## Finding the biaxial strain in the (100) plane that gives ThSbTe (P4/nmm) a chosen mean nearest-neighbour distance

At what biaxial strain in the (100) plane does the mean nearest-neighbour distance of ThSbTe (P4/nmm) come to 3.2262 Å, give or take 0.0010 Å? This search answers the question with r2SCAN calculations run in the unnamed code. Runs are available at -2, -1, 0, +1 and +2 % and at no other settings.

Starting at 0 %, we get a result of 3.2416 Å.

The value obtained so far is too high. Since stretching a crystal usually moves its atoms apart, the next run uses -2 %, which gives 3.2257 Å. That is within the tolerance, and the search stops here, after two runs in total.